Candidates among crystals that contain rubidium with a prescribed band gap

Which of 12 crystals that contain rubidium has a band gap of 0.870 eV, within 0.100 eV? Candidates were calculated one after another with LDA in VASP 6.6.1.

Below, the candidates are listed together with their formation energy, taken from earlier calculations.

```
candidate	structure	formation energy (eV/atom)
Cs3RbWSeO6	P3	-1.87
RbCuPb2Cl6	P4/mmm	-0.89
RbCd2AsSe	I-4m2	-0.38
RbYTe2	R-3m	-1.42
Rb3ICl2	P-6m2	-1.95
RbSrLi2Se4	I4mm	-1.25
RbLuCd6	C2/m	0.04
RbAg3Cl4	Pm-3m	-0.76
RbVMnO6	Imma	-2.04
Rb4CaCd3Cl12	Im-3m	-1.82
RbKSn2O3	R-3m	-1.69
RbBaLi2Se4	I4mm	-1.24
```

The choice of the next candidate was based on earlier results for crystals that contain rubidium, in which a higher formation energy mostly accompanies a smaller band gap.

1. Starting with RbCd2AsSe, we obtain a band gap of 0.000 eV.
2. Next, RbCuPb2Cl6 was chosen for its lower formation energy of -0.89 eV/atom, since the previous value was too low. It yields 0.982 eV.
3. From the last two results, a straight line meets the target at a formation energy of roughly -0.83 eV/atom. Among those left, RbAg3Cl4 is nearest with -0.76 eV/atom, and its result is 0.800 eV.

No other candidates were needed, because this crystal meets the target of 0.870 eV within the tolerance.